## Finding the share of Cl replaced by Br at which Cs2SnCl6 (Fm-3m) reaches a target transverse speed of sound

The goal is a transverse speed of sound of 1.190 km/s for Cs2SnCl6 (Fm-3m), within 0.007 km/s, by adjusting the share of Cl replaced by Br. The runs below were done with PBEsol in VASP. Only the following settings can be run: 0, 33.3, 66.7, 83.3 and 100 %.

At 0 % the result is 1.310 km/s. At an end of the range, the first value was too high. There is nothing further out to try, so the search steps inward to 66.7 %, where the value is 1.218 km/s. From a straight line through the two most recent results, the target should be at about 87 %. The run at 83.3 %, as close as possible to that, gives 1.189 km/s. This result is close enough to 1.190 km/s, and the search ends after three runs.

Below is a summary of the runs discussed so far, listed in the order they were done.

| share replaced (%) | transverse speed of sound (km/s) |
|---|---|
| 0 | 1.310 |
| 66.7 | 1.218 |
| 83.3 | 1.189 |